Which biaxial strain in the (001) plane gives Si7Sn5 (Cm) a mean nearest-neighbour distance of 2.4972 Å, to within 0.0010 Å? PBEsol runs in SIESTA settle this. Runs are possible only at the following settings: -1, 0, +1 and +2 %.

The search starts at −1 %, which gives 2.4783 Å. So far the value is too low, and stretching a crystal usually moves its atoms apart. Hence the next run uses +1 %. Result: 2.4978 Å. That is within the tolerance. The search stops here, after two runs.